This search fixes the biaxial strain in the (0001) plane for which Ga2SeS (P6_3mc) reaches a minimum direct gap of 1.92 eV, give or take 0.02 eV. Calculations: r2SCAN+D3(BJ), GPAW. The setup allows runs at -1.5, -1, -0.5 and 0 % and at no other settings.

At 0 % the calculation returns 1.78 eV.

At the extreme setting tried first, the value is too low, so only one direction is open. The next run takes -1 % and returns 2.04 eV.

We fit a straight line to the last two runs, which hits the target near -0.54 %. The run at -0.5 %, closest to that, gives 1.91 eV.

The result falls within the tolerance, and the search ends.